We look for the strain along [111] under uniaxial stress that gives ScIn3 (Cu3Au type) a maximum zone-centre phonon frequency without LO shift of 209.8 cm⁻¹, within 1.0 cm⁻¹. Each run is a PBEsol calculation in VASP 6.6.1. Runs were possible at a fixed set of settings only. These were -3.6, -2.4, -1.2 and 0 %.

The first run is at 0 %. It gives 190.2 cm⁻¹. The search began at an extreme setting. The result came out too low. Only settings on one side can raise it, so -1.2 % is next. The new value is 196.5 cm⁻¹. Draw a straight line through the last two points. It reaches the target near -3.7 %. At -3.6 %, the nearest option, the result is 210.1 cm⁻¹. This is close enough to the target of 209.8 cm⁻¹. The search stops after three runs.